Among 8 films with (010) faces, I searched for one whose electron affinity is 4.128 eV to within 0.060 eV. Each candidate was calculated separately with optB88-vdW in VASP. I took the structures from an earlier relaxation at the PBEsol level.

I start from the band gap of the candidates, which earlier calculations have already determined. The values are listed below.

```json
[
  {"candidate": "Sn2TeS(010)", "crystal structure": "Cm", "film": "8.5 Å", "band gap (eV)": 0.71},
  {"candidate": "Sc2InN3(010)", "crystal structure": "Immm", "film": "9.1 Å", "band gap (eV)": 1.22},
  {"candidate": "AlBN2(010)", "crystal structure": "Cm", "film": "6.8 Å", "band gap (eV)": 1.79},
  {"candidate": "Al2In3SbAs4(010)", "crystal structure": "Cm", "film": "8.5 Å", "band gap (eV)": 1.06},
  {"candidate": "In3As2P(010)", "crystal structure": "Imm2", "film": "19.2 Å", "band gap (eV)": 0.45},
  {"candidate": "GeSnTeSe(010)", "crystal structure": "R3m", "film": "4.2 Å", "band gap (eV)": 0.80},
  {"candidate": "Ge5Te2Se2S(010)", "crystal structure": "Cm", "film": "4.0 Å", "band gap (eV)": 1.39},
  {"candidate": "AlGa2As3(010)", "crystal structure": "Imm2", "film": "6.0 Å", "band gap (eV)": 0.27}
]
```

Earlier results for films with (010) faces show that those with a larger band gap mostly have a smaller electron affinity. I use this to guide the choice.

My first calculation was for In3As2P(010). It gave 4.633 eV.

Since the value exceeds the target, I took GeSnTeSe(010), whose band gap is larger at 0.80 eV. The result was 4.087 eV.

This is the crystal the search was meant to find, and no further candidates need checking.